The target was a Debye temperature of 153 K, within 10 K, among 10 crystals that contain tin. Each candidate was calculated separately with MACE-MPA-0 in MACE 0.3.16.

Before the search, the mean nearest-neighbour distance of each candidate was known from earlier calculations. The values were these.

| candidate | mean nearest-neighbour distance (Å) |
|---|---|
| Ge3Sn5Pb4 (P3m1) | 2.79 |
| Ba4Zr3SnO12 (P4/mmm) | 2.29 |
| SnPb2SeS2 (P3m1) | 2.98 |
| ZnSnAsP (I2_12_12_1) | 2.47 |
| SnSiO4 (Pnc2) | 1.79 |
| Cs4SnO4 (C2/c) | 2.42 |
| ZrSiSn2O8 (Cmm2) | 1.92 |
| Zn3Al2SnO8 (Cm) | 1.95 |
| CoNiCuSn (P2_1/m) | 2.57 |
| SiSnSe4 (I-4) | 2.35 |

In earlier results for crystals that contain tin, those with a larger mean nearest-neighbour distance had mostly shown a lower Debye temperature. The candidates were selected on this basis.

Cs4SnO4 was calculated first and gave 142 K. This was too low, so a crystal with a smaller mean nearest-neighbour distance came next: SiSnSe4, with 2.35 Å. It gave 159 K. The result matched the target of 153 K within the tolerance, so this crystal was the one sought.